The aim is to find which of 8 crystals of three elements has a maximum zone-centre phonon frequency without LO shift of 498.4 cm⁻¹, within 10.0 cm⁻¹, calculating one candidate at a time with PW91 in Quantum ESPRESSO.

Listed here is mean nearest-neighbour distance for the candidates, as found in earlier calculations.

| candidate | structure | mean nearest-neighbour distance (Å) |
|---|---|---|
| AgAu2N | P4/mmm | 2.15 |
| ScAlN2 | R-3m | 2.13 |
| ZrHfN2 | P4/mmm | 2.28 |
| SrSnO3 | cubic perovskite | 2.22 |
| CaSnO3 | cubic perovskite | 2.20 |
| GeSnO3 | cubic perovskite | 2.19 |
| YPtBi | half-Heusler | 2.92 |
| BaSnO3 | cubic perovskite | 2.26 |

Guiding the choice is a rule from earlier results for crystals of three elements: as mean nearest-neighbour distance rises, maximum zone-centre phonon frequency without LO shift mostly falls.

A first calculation on CaSnO3 yields 713.0 cm⁻¹. Since the result is too high, ZrHfN2 is chosen next for its larger mean nearest-neighbour distance of 2.28 Å, and it gives 498.8 cm⁻¹. This crystal is the one that was looked for, and the search ends here.